We search 13 crystals of space group P2/m for a volume per atom of 9.65 Å³ within 0.80 Å³, running PET-MAD-S 1.6 in UPET for one candidate after another.

The candidates and their known mean atomic masses are listed here.

| candidate | mean atomic mass (u) |
|---|---|
| Ru3WO8 | 51.25 |
| ScInN2 | 46.95 |
| AlAgB4C4 | 22.61 |
| LiAu | 101.95 |
| CuAu3Bi4 | 186.30 |
| YSc8GaN10 | 32.92 |
| TiW3 | 149.85 |
| MgSnPb4S6 | 97.01 |
| TiCrRu2O8 | 35.83 |
| CoBiTe | 131.84 |
| MgInTe2I | 104.25 |
| KSc2AgTe4 | 93.41 |
| AlAuSb4O12 | 50.17 |

For crystals of space group P2/m, earlier results link a higher mean atomic mass to a larger volume per atom in most cases. This trend guides which candidate is tried next.

Starting with Ru3WO8, we obtain a volume per atom of 10.72 Å³.

Too high. The next candidate, ScInN2, has a lower mean atomic mass of 46.95 u and gives 11.93 Å³.

This runs against the rule of thumb. The result for ScInN2 lies further from the target, so the mean atomic mass does not tell the whole story. Since the value is too high, we choose TiCrRu2O8, whose mean atomic mass is lower at 35.83 u. The result is 10.10 Å³.

This is the crystal the search was looking for.